Candidates from point defects in crystals that contain oxygen for a required defect formation energy

Aim: among 8 point defects in crystals that contain oxygen, find one with a defect formation energy of 5.151 eV (tolerance 0.400 eV). Each candidate is calculated in turn with PET-OMat-S, using UPET.

The candidates and their maximum shifts of a host atom, known from earlier runs:

```
candidate   crystal structure                               defect  max. shift of a host atom (Å)
ScIn2Cu3O6               C2/m  Sc-on-In antisite, cell of 36 atoms                           0.06
Na2TaNbO6                 R-3  Na-on-Ta antisite, cell of 40 atoms                           0.34
HfTiO4                 Pmc2_1         Hf vacancy, cell of 23 atoms                           2.79
Ba2ZrO4                I4/mmm         Zr vacancy, cell of 34 atoms                           0.33
GaIn3O6                    R3         Ga vacancy, cell of 39 atoms                           0.24
LaYAlGaO6                  R3         Ga vacancy, cell of 39 atoms                           0.27
ScAlIn2O6                  R3  In-on-Al antisite, cell of 40 atoms                           0.22
Si2GeO6                    C2         Ge vacancy, cell of 35 atoms                           0.21
```

Guide for the search: among point defects in crystals that contain oxygen, the maximum shift of a host atom and the defect formation energy have mostly risen together in earlier results, a larger maximum shift of a host atom going with a higher defect formation energy.

For the Na-on-Ta antisite in Na2TaNbO6, taken first, the calculated defect formation energy is 13.604 eV. Too high, so next a crystal with a smaller maximum shift of a host atom: the Sc-on-In antisite in ScIn2Cu3O6 (maximum shift of a host atom 0.06 Å), which gives −4.913 eV. A straight line through the last two results puts the target at a maximum shift of a host atom of about 0.21 Å. Nearest of those left is the Ge vacancy in Si2GeO6, at 0.21 Å, and it gives 12.435 eV. Nothing found after three runs. The results and the guiding rule place the wanted maximum shift of a host atom between 0.06 Å and 0.21 Å. No candidate left untried lies there. Nearest was the Ge vacancy in Si2GeO6, with 12.435 eV.